The aim is to find the pressure that gives InP (zinc blende) a mean nearest-neighbour distance of 2.5174 Å, to within 0.0030 Å. Runs with Vashishta in LAMMPS 22 Jul 2025 settle the question. Runs are available only at the following settings: 0, 2, 4 and 6 GPa.

The first calculation is done at 6 GPa and comes out at 2.4842 Å. At this point the value is too low. We know that pressure usually brings the atoms closer together. Following that, the next choice is 2 GPa, and the result is 2.5194 Å.

This meets the target: 2 GPa, with 2.5194 Å. To hit 2.5174 Å exactly, interpolation between the runs gives a setting of about 2.23 GPa.